**Search among crystals of space group P-4m2 for a wanted elastic constant C11**

Here the question is which of 9 crystals of space group P-4m2 reaches an elastic constant C11 of 312.4 GPa within 10.0 GPa, answered by calculating one candidate at a time with SevenNet-l3i5 in SevenNet. The mean nearest-neighbour distance of each candidate, known from earlier calculations, is listed in the following table.

```json
[
  {"candidate": "VFeNi3Pd3", "mean nearest-neighbour distance (Å)": 2.59},
  {"candidate": "TiAlP2", "mean nearest-neighbour distance (Å)": 2.41},
  {"candidate": "GeSnC14", "mean nearest-neighbour distance (Å)": 1.67},
  {"candidate": "Nb4Ni3P8", "mean nearest-neighbour distance (Å)": 2.35},
  {"candidate": "TiAlAs2", "mean nearest-neighbour distance (Å)": 2.50},
  {"candidate": "TiAlSb2", "mean nearest-neighbour distance (Å)": 2.71},
  {"candidate": "TiAlN2", "mean nearest-neighbour distance (Å)": 1.94},
  {"candidate": "AlTlSb2", "mean nearest-neighbour distance (Å)": 2.77},
  {"candidate": "In3AgP2Te2", "mean nearest-neighbour distance (Å)": 2.68}
]
```

In earlier results for crystals of space group P-4m2, a larger mean nearest-neighbour distance usually came with a lower elastic constant C11. Candidates were selected with this in mind.

To begin, TiAlSb2 is taken, giving an elastic constant C11 of 55.3 GPa. Since the value is below the target, the next choice is TiAlN2, whose mean nearest-neighbour distance is smaller at 1.94 Å. The result is 318.9 GPa. This matches 312.4 GPa within the tolerance, and the search ends with this crystal.